This search looks among 11 crystals of space group C2 for an effective hole mass of 1.39 mₑ within 0.10 mₑ. Each candidate is calculated in turn with mBJ in VASP. The crystal structures used here had been relaxed beforehand with r2SCAN.

Each candidate's minimum direct gap, taken from earlier calculations, appears in the following table.

| candidate | minimum direct gap (eV) |
|---|---|
| Nb2Pb3O8 | 4.2 |
| Mg3Zn3In4N8 | 0.9 |
| Si2CO6 | 8.9 |
| Li3Cu5O4 | 1.6 |
| Cu2B2SeS3 | 2.1 |
| Rb2GePbO4 | 4.0 |
| LaYTa2O8 | 5.3 |
| Y2TaNbO8 | 4.7 |
| Y3Sc3Ta2O14 | 4.9 |
| WSnO5 | 3.5 |
| Ta3NbN4 | 1.0 |

Earlier results for crystals of space group C2 show that those with a larger minimum direct gap mostly have a larger effective hole mass. This guides the choice among the candidates.

The search begins with Si2CO6, which gives 3.27 mₑ. Since the result is above the target, LaYTa2O8 is chosen next for its smaller minimum direct gap of 5.3 eV. Its result is 2.35 mₑ. Next, Li3Cu5O4 is chosen, since its minimum direct gap of 1.6 eV lies nearest to the 1.5 eV given by a straight line through the last two results. It gives 1.44 mₑ. With this result the crystal that was looked for has been found.